### Which of the crystals of space group Pmmm that contain gallium has the wanted mean nearest-neighbour distance

The question is which of these 11 crystals of space group Pmmm that contain gallium has a mean nearest-neighbour distance of 2.98 Å, within 0.03 Å. The mean nearest-neighbour distance is calculated with PBE in VASP, one candidate at a time. The table below gives the known mean atomic mass of each candidate.

\begin{tabular}{lr}
\hline
candidate & mean atomic mass (u) \\
\hline
Ti2AlGa & 48.1 \\
Mn2Al4GaNi & 43.3 \\
GaFe2Cu2Ag3 & 79.0 \\
Sc2GaInN4 & 41.3 \\
GaCu2Ag3Pd2 & 91.7 \\
Ga2Fe3Ag3 & 78.8 \\
Sc4GaInN6 & 37.4 \\
Zr4Al3Ga & 64.4 \\
Sc4AlGaN6 & 30.0 \\
Al3GaAu2 & 90.8 \\
Cr3GaB4 & 33.6 \\
\hline
\end{tabular}

Earlier results for crystals of space group Pmmm that contain gallium show that those with a higher mean atomic mass mostly have a larger mean nearest-neighbour distance. That guides the choice of the next candidate.

The search begins with Mn2Al4GaNi, which gives 2.61 Å.

To bring the value up, the next candidate has a higher mean atomic mass: Zr4Al3Ga (64.4 u). The result is 2.98 Å.

That matches the target within the tolerance, so the search stops with this crystal.